### Searching sheets that contain tellurium for a chosen effective electron mass

The task is to find which of 9 sheets that contain tellurium comes to an effective electron mass of 0.265 mₑ, allowing 0.010 mₑ. The candidates are calculated with PBE+D3(BJ) in VASP, one at a time.

From previous calculations, the minimum direct gap is known for all of the candidates. These values are collected in the table.

| candidate | form | minimum direct gap (eV) |
|---|---|---|
| BiAsTeSe2 | 3 layers | 0.448 |
| GaIn3Te2Se2 | single layer | 1.247 |
| Bi2Te3 | 3 layers | 0.462 |
| InBiTe2Se | single layer | 0.816 |
| Bi2Sb4Te6Se3 | 2 layers | 0.503 |
| ScBiSb2Te6 | 2 layers | 0.498 |
| W3MoTeS7 | 2 layers | 1.231 |
| Ga6Te3Se2S | single layer | 1.026 |
| BiTeI | 3 layers | 0.990 |

Earlier results for sheets that contain tellurium show that those with a larger minimum direct gap mostly also have a larger effective electron mass. This was used to guide the choice of candidates.

1. The first candidate is Bi2Te3, and its effective electron mass comes out as 0.081 mₑ.
2. The value is too low. The next choice is therefore InBiTe2Se, which has a larger minimum direct gap of 0.816 eV, and its result is 0.260 mₑ.

Since this lies within the tolerance, this crystal is the one being searched for.